### Screening of crystals that contain iodine for a given volume per atom

Which of 13 crystals that contain iodine has a volume per atom of 38.0 Å³, within 0.5 Å³? Candidates are run in turn with SevenNet-0+D3(BJ) in SevenNet 0.13.0.

Values of mean atomic mass, available for all candidates, are given in the following table.

| candidate | mean atomic mass (u) |
|---|---|
| Sb4SeS3I4 (Pm) | 97 |
| Ti2IBrN2 (Pmm2) | 55 |
| RbAuI3 (C2/m) | 133 |
| LiAgAu2I8 (P-1) | 127 |
| CsSnI2Br (P4/mmm) | 117 |
| AsI3 (R-3) | 114 |
| LiI (zinc blende) | 67 |
| Sb2SeSI2 (Pmc2_1) | 101 |
| Sc2I3Br3 (R3) | 89 |
| ZrHfI8 (P2) | 128 |
| CuI (zinc blende) | 95 |
| CuAgI2 (P-4m2) | 106 |
| SbSI (Pnma) | 94 |

In earlier results for crystals that contain iodine, mean atomic masses and volumes per atom mostly moved in the same direction: a higher mean atomic mass, a larger volume per atom. This trend guides the selection here.

The first candidate is Sc2I3Br3. Its volume per atom comes out as 34.4 Å³. Too low. Moving to a higher mean atomic mass, CuAgI2 (106 u) is calculated and yields 30.0 Å³. CuAgI2 deviates from the expected trend: its value moved away from the target. Mean atomic mass alone does not determine the outcome. Continuing. Since the result is below target, RbAuI3 is chosen for its higher mean atomic mass of 133 u. It gives 39.5 Å³. Fitting a straight line to the last two results gives a mean atomic mass near 129 u. ZrHfI8, with 128 u, is closest among those left and returns 38.3 Å³. This crystal meets the target, and no further candidates need to be checked.